## Finding the biaxial strain in the (001) plane that gives Zr2TiSiO8 (I-4m2) a target mean nearest-neighbour distance

At what biaxial strain in the (001) plane does the mean nearest-neighbour distance of Zr2TiSiO8 (I-4m2) reach 1.7386 Å, to within 0.0010 Å? This is answered with a series of rigid-ion Morse calculations in LAMMPS. No intermediate settings are available, as runs are limited to -2, -1, 0, +1 and +2 %.

Starting at 0 % gives a value of 1.7509 Å. At this point the result is too high. It is known that stretching a crystal usually moves its atoms apart, so the search moves to -2 %, obtaining 1.7385 Å. With 1.7385 Å at -2 %, the target of 1.7386 Å is met and the search stops after two runs.